Which of 11 crystals of space group Pnma reaches a formation energy of -0.7165 eV/atom within 0.0800 eV/atom? I address this with r2SCAN calculations in VASP 6.6.1, one candidate after another. Below, the candidates are listed with their mean atomic mass, which is already known.

| candidate | mean atomic mass (u) |
|---|---|
| Al2SiO5 | 20.3 |
| CsKPO3F | 38.6 |
| NbTlS3 | 78.7 |
| Ca2Pb | 95.8 |
| BaO2 | 56.4 |
| PdSi | 67.3 |
| MgInBr3 | 75.8 |
| InPO4 | 35.0 |
| FePO4 | 25.1 |
| GaAu | 133.3 |
| Al2Ru | 51.7 |

In earlier results for crystals of space group Pnma, candidates with a higher mean atomic mass mostly showed a higher formation energy. I choose the next candidate accordingly. I start with MgInBr3, whose formation energy comes out as -1.4418 eV/atom. Too low. A crystal with a higher mean atomic mass comes next, namely Ca2Pb at 95.8 u, which gives -0.7191 eV/atom. I therefore take this crystal as the one I was looking for, since its result meets the target within the tolerance. In total I made two runs.